Goal: among 10 crystals that contain tellurium, one with an elastic constant C13 of 46.9 GPa, within 1.0 GPa. Candidates run one by one with PET-OMAD-S in UPET.

Earlier calculations give the volume per atom of each candidate:

```
candidate            volume per atom (Å³)
Mg2Zn2CdTe5 (I-4m2)                  31.3
K4PbTe3 (I4/mcm)                     35.4
Cd5TeSe4 (I-4m2)                     29.3
Cd4TeS3 (R-3m)                       21.4
GaInCdTe4 (I-4)                      32.6
NaSbTe2 (R-3m)                       31.1
Sn4TeS3 (R-3m)                       25.3
Al3CuTe2S3 (P-62m)                   27.2
Cd3SnTe4 (P4/mmm)                    27.9
RbInTe2 (I4/mcm)                     35.2
```

Earlier results for crystals that contain tellurium show that those with a larger volume per atom mostly have a lower elastic constant C13. This guides the choice.

Mg2Zn2CdTe5 first: 33.7 GPa. That is too low, so the next candidate has a smaller volume per atom: Al3CuTe2S3, with 27.2 Å³. It gives 31.0 GPa. Contrary to the guide, Al3CuTe2S3 is further off. Volume per atom alone does not set the result. Continuing. Since the last result was too low, a candidate with a smaller volume per atom was taken. For Cd4TeS3 (21.4 Å³), 55.1 GPa was obtained. This is too high, so a crystal with a larger volume per atom is taken next: Sn4TeS3, whose volume per atom is 25.3 Å³. It gives 47.1 GPa. This is the crystal sought, found after four runs.